**Matching a set effective electron mass within a group of crystals that contain beryllium**

Task: find which of 15 crystals that contain beryllium has an effective electron mass of 0.61 mₑ within 0.02 mₑ, calculating the effective electron mass with r2SCAN in VASP 6.6.1 for one candidate at a time. Earlier calculations give the minimum direct gap of each candidate:

| candidate | minimum direct gap (eV) |
|---|---|
| Be4CdSe2S3 (R3m) | 2.539 |
| Mg3Zn2Be3S8 (C2/m) | 2.265 |
| ZnBeHgTe3 (Cm) | 1.347 |
| BeWO4 (F-43m) | 5.362 |
| ZnBePbSe3 (P3m1) | 1.152 |
| BeSe (P4_2/mnm) | 3.876 |
| BeCd4Te3Se2 (Cm) | 1.091 |
| ZnBeSn2As4 (I-42m) | 0.591 |
| Be3HgSe2S2 (Pmm2) | 1.874 |
| BeCdSi2P4 (I-4) | 1.699 |
| CsNaBeF4 (P6_3) | 7.210 |
| Zn2BeCdTe2Se2 (Cmm2) | 1.667 |
| BeGeAs2 (I-42d) | 1.379 |
| KBe2BO3F2 (R32) | 6.994 |
| BePbS2 (P3m1) | 1.294 |

Earlier results for crystals that contain beryllium show that those with a larger minimum direct gap mostly have a larger effective electron mass. This guides the choice.

1. Start with ZnBePbSe3: 0.58 mₑ.
2. Too low. Next is BePbS2, whose minimum direct gap is larger (1.294 eV). Result: 0.54 mₑ.
3. Against the rule of thumb, BePbS2 lands further from the target. Minimum direct gap alone does not decide, and the search goes on. A larger minimum direct gap is needed, and BeGeAs2 (1.379 eV) is calculated next, returning 0.32 mₑ.
4. BeGeAs2 moves away from the target, so minimum direct gap is not the only factor. Continuing. Since the result was too low, I moved to a crystal with a larger minimum direct gap, Mg3Zn2Be3S8 (2.265 eV), and got 0.61 mₑ.

The result meets 0.61 mₑ within the tolerance, and this crystal is the one looked for.